Sought: the share of As replaced by Sb at which AlGaIn2As4 (R3m) has a volume per atom of 27.117 Å³, within 0.300 Å³. Calculations with LDA in VASP. Of all settings, only 0, 37.5, 62.5, 75 and 100 % can be used for runs.

Run 1 at 0 %: 24.863 Å³.
Since the first run, at an extreme setting, fell short, the remaining candidates all lie on one side. 62.5 % gives 28.580 Å³.
A straight line through the last two runs reaches the target at about 38 %. The nearest available setting, 37.5 %, gives 27.101 Å³.
Done: 37.5 %, 27.101 Å³, after three runs.